**Finding the biaxial strain in the (010) plane that gives Zn2GeSnN4 (Pc) the wanted mean nearest-neighbour distance**

Here's a search for the biaxial strain in the (010) plane at which Zn2GeSnN4 (Pc) has a mean nearest-neighbour distance of 1.965 Å (tolerance 0.001 Å). All runs are PET-OMat-S, done in UPET 0.3.1. For reference, the setup only allows runs at -1.5, -1, -0.5 and 0 %.

At 0 %, the first calculation comes out at 1.969 Å.

The value so far is too high. Since stretching a crystal usually moves its atoms apart, the next setting to try is −0.5 %, which gave 1.965 Å. This one is inside the tolerance, which ends the search.